# Looking through crystals of space group R3m for a given elastic constant C13

We have 11 crystals of space group R3m and want one whose elastic constant C13 is 44.1 GPa, give or take 3.0 GPa. We calculate the elastic constant C13 for one candidate after another with PBEsol in the unnamed plane-wave code. Here is the formation energy for each candidate, taken from earlier calculations.

```
candidate    formation energy (eV/atom)
ZrHfN2                          -1.5262
Rb4CdAsP                        -0.3453
ZnGaIn3CdO8                     -1.5693
Zn5TeSeS3                       -0.6633
ZnAlPSe                         -0.6177
Hg5TeSeS3                       -0.1648
ZrNbSn2O6                       -2.2192
Mg2Zn5Te6S                      -0.5295
Cd5TeSeS3                       -0.5479
Si7Sn3                           0.1282
Zn3CdSeS3                       -0.7285
```

Earlier results for crystals of space group R3m show that those with a higher formation energy mostly have a lower elastic constant C13. We use that to pick which candidate to try. We start with ZnGaIn3CdO8, and its elastic constant C13 comes out at 101.6 GPa. The result is above the target, so we go for a higher formation energy. With Cd5TeSeS3, at -0.5479 eV/atom, we get 38.5 GPa. If we draw a straight line through the last two points, the target sits near a formation energy of -0.6385 eV/atom. The closest remaining candidate is ZnAlPSe, at -0.6177 eV/atom, and it gives 42.5 GPa. This crystal meets 44.1 GPa, and we need to look no further.